**Finding a suitable elastic constant C44 among crystals that contain antimony**

The question addressed here is which of 10 crystals that contain antimony reaches an elastic constant C44 of 39 GPa, allowing a deviation of 3 GPa. Candidates were calculated singly with LDA in Quantum ESPRESSO. The table below gives, for each candidate, the mean nearest-neighbour distance obtained in earlier calculations.

| candidate | mean nearest-neighbour distance (Å) |
|---|---|
| Al2SbAs (R3m) | 2.4960 |
| InSb (zinc blende) | 2.7916 |
| AlGa2SbP2 (P3m1) | 2.3830 |
| AlSb (wurtzite) | 2.6408 |
| Mg2AgSb (Heusler) | 2.9660 |
| AlB2SbP2 (P3m1) | 2.1045 |
| Mg3Sb (Cu3Au type) | 3.1215 |
| AlSb (zinc blende) | 2.6441 |
| B6Sb5P (P3m1) | 2.1634 |
| BSb (zinc blende) | 2.2470 |

Among crystals that contain antimony, a larger mean nearest-neighbour distance has in earlier results mostly gone together with a lower elastic constant C44, and the search makes use of this.

A first calculation on InSb yields 29 GPa.

To raise the result, a candidate with a smaller mean nearest-neighbour distance is needed. AlSb (zinc blende), at 2.6441 Å, gives 38 GPa.

The result falls within the tolerance, so this crystal is the one that was looked for, and the search ends after two runs.